### Solving for shear strain between [1-100] and [11-20] at a prescribed mean nearest-neighbour distance of Co2NiSi6 (P-3m1)

Question: at which shear strain between [1-100] and [11-20] does the mean nearest-neighbour distance of Co2NiSi6 (P-3m1) reach 2.302 Å, within 0.001 Å? Answered by calculations with PBE in VASP. Runs can be made only at 0, +1.8, +3.6 and +5.4 %.

Starting at 0 %: 2.305 Å. Since the first run already sat at an end of the range and came out too high, every remaining candidate lies on one side of it. Next: +3.6 %. Result: 2.298 Å. The last two runs, joined by a straight line, put the target near +1.5 %. Run at +1.8 %, the closest available: 2.302 Å. This is within the tolerance, and the search ends.